Finding the share of Sn replaced by C that gives Si3Sn (P-4m2) a target mean nearest-neighbour distance

The question is at which share of Sn replaced by C the mean nearest-neighbour distance of Si3Sn (P-4m2) reaches 2.28 Å, within 0.02 Å. I approached it with r2SCAN calculations in the unnamed code. It should be said that the calculations are restricted to 0, 25, 50, 75 and 100 %.

At 75 %, the calculation gives 2.09 Å. Because the result is too low and the trend is not yet known, I ran a second calculation at 100 %. The result was 2.06 Å. The direction was wrong, so I tried 50 % on the other side instead, which gave 2.17 Å. The direction was correct but the step too short, so I went on to 0 %, which gave 2.44 Å. Linearly, the target would be reached at about 30 %. The nearest setting available is 25 %, and it yields 2.28 Å. With the result inside the tolerance, the search stops at this point.